### Finding the biaxial strain in the (0001) plane at which Ni7Si4 (P-6m2) has the wanted mean nearest-neighbour distance

At which biaxial strain in the (0001) plane does Ni7Si4 (P-6m2) reach a mean nearest-neighbour distance of 2.2960 Å, within 0.0005 Å? We settle this with PBEsol calculations done in VASP 6.6.1. The setup allows runs at -0.5, 0, +0.5 and +1 % only, and nothing in between.

The search begins at 0 %, with a result of 2.2886 Å. Our current value was too low. Physics helps here: stretching a crystal usually moves its atoms apart. That fixes the side of the next setting, +0.5 %, and the run there gave 2.2921 Å. The last two runs define a straight line that crosses the target at about +1.06 %. At +1 %, the closest setting we can use, the result is 2.2959 Å. The value is within the tolerance, and we stopped the search at this point, after three runs in total.